At what pressure does LiMgIn2 (F-43m) get a density of 5.46 g/cm³, within 0.06 g/cm³? Calculations with PET-OMAD-S in UPET answer that. As for the grid, it covers 0, 1.5, 3 and 6 GPa and nothing in between, since no other settings could be run.

The first run, at 1.5 GPa, gives 5.12 g/cm³. Given that pressure raises the density and that the result is too low, 3 GPa is next. That run returned 5.30 g/cm³.

Right direction, not far enough. Going further to 6 GPa gives 5.60 g/cm³. Neither 3 GPa nor 6 GPa gets within tolerance, although 5.46 g/cm³ lies between their results and no setting sits between them. Best of the two is 6 GPa with 5.60 g/cm³. Linear interpolation suggests the target corresponds to about 4.6 GPa.